### Search over pressure for a chosen change in volume per atom of GaInCu2S4 (I-42m)

Question: at which pressure does the change in volume per atom of GaInCu2S4 (I-42m) reach -3.511 %, within 0.200 %? I answer it with r2SCAN calculations in VASP. My calculations are restricted to 1.5, 3, 4.5 and 6 GPa, so the answer has to come from those runs.

At 6 GPa the first run gives -6.208 %. The first run already sat at an end of the available settings and gave a value that is too low. Only one direction is left to try. I took 4.5 GPa, which gives -4.860 %. A straight line through the last two runs reaches the target at about 3.0 GPa. The nearest available setting is 3 GPa, which gives -3.388 %. Close enough to -3.511 %. I stop the search after three runs.